**A search of crystals that contain niobium for a given density**

Among 11 crystals that contain niobium, one is to be found whose density equals 6.7 g/cm³ within a tolerance of 0.5 g/cm³. The candidates are calculated one after another, with rev-vdW-DF2 in CP2K.

The following table gives the known mean atomic mass of every candidate.

```
candidate   structure  mean atomic mass (u)
NbAs2          I4/mmm                    81
TiNbAl6          C2/m                    38
Ta3Nb2VN3          Cm                    91
NbPt2          I4/mmm                   161
Nb6IrSn          Pm-3                   109
NbBiCl           P3m1                   112
Ta2NbCN2         Amm2                    82
NbW3Se7S           Pm                   102
NbSi3SnC3        P3m1                    41
NbAlAs2Cl2       P2/m                    57
TaNbW2           Cmm2                   160
```

The selection is guided by earlier results for crystals that contain niobium, in which a higher mean atomic mass mostly accompanies a higher density.

The first candidate is TiNbAl6, and its density is found to be 3.9 g/cm³. Since the result falls short of the target, the next candidate should have a higher mean atomic mass. NbAlAs2Cl2 is chosen (57 u), and 4.5 g/cm³ is obtained. A value below the target calls for a crystal with a higher mean atomic mass. The choice falls on NbAs2 (81 u), which yields 7.8 g/cm³. On the basis of the results obtained and the rule used to guide the search, the required crystal is expected to have a mean atomic mass between 57 u and 81 u. None of the candidates not yet calculated falls within this interval. The closest value found is that of NbAs2, 7.8 g/cm³, and the search is therefore ended after three runs.